## SnSe2 (CdI2 type): finding the strain along [1-100] under uniaxial stress that gives the wanted basal-plane lattice thermal conductivity at 300 K

For SnSe2 (CdI2 type), which strain along [1-100] under uniaxial stress gives a basal-plane lattice thermal conductivity at 300 K of 9.17 W/(m K)? A result within 0.08 W/(m K) counts. We find out with r2SCAN+D3(BJ) in the unnamed plane-wave code. Only a fixed set of settings can be run: 0, +0.75, +1.5 and +2.25 %.

Our first setting is 0 %. It gives 9.75 W/(m K). The first run sat at one end of the settings, and the value was too high. There is nowhere to go but the other way. So the next run uses +1.5 %, which gives 9.01 W/(m K).

The target lies between the results at 0 % and +1.5 %. So the next run is at +0.75 %, between the two. It gives 9.43 W/(m K). The settings +0.75 % and +1.5 % are neighbours, and the target of 9.17 W/(m K) lies between their results. Neither result is within the tolerance, though. The closest is +1.5 %, with 9.01 W/(m K). A straight line between the two results reaches the target at about +1.21 %.